We looked for a crystal with a longitudinal speed of sound of 3.6 km/s, give or take 0.1 km/s, among 14 crystals of two elements. Candidates were calculated one by one with MACE-MPA-0 in MACE 0.3.16. From earlier calculations, the candidates have the following values of mean nearest-neighbour distance:

\begin{tabular}{lrr}
\hline
candidate & structure & mean nearest-neighbour distance (Å) \\
\hline
CoRu7 & P-6m2 & 2.6264 \\
Al2Co & CdI2 type & 2.4354 \\
NbO2 & C2/m & 1.9518 \\
Ta5Nb & R-3m & 2.8472 \\
Al3Ag & Cu3Au type & 2.8682 \\
Al2Ir & P-62m & 2.5837 \\
LiAu8 & I4/mmm & 2.8703 \\
MnPt5 & Cmmm & 2.7498 \\
EuSe & rock salt & 3.0612 \\
ZrAl3 & Cu3Au type & 2.8945 \\
ZnO & zinc blende & 2.0059 \\
TaW6 & C2/m & 2.7425 \\
PbS & rock salt & 3.0095 \\
Co5Pd2 & C2/m & 2.4833 \\
\hline
\end{tabular}

Earlier results for crystals of two elements show that those with a larger mean nearest-neighbour distance mostly have a lower longitudinal speed of sound. This helps decide which candidate to try next. A first calculation for ZnO gives a longitudinal speed of sound of 5.8 km/s. Too high. We move to a larger mean nearest-neighbour distance and try Al2Ir (2.5837 Å), which gives 5.6 km/s. Since that is too high, we pick EuSe, whose mean nearest-neighbour distance is larger at 3.0612 Å. Its result is 3.6 km/s. So this is the crystal we were looking for.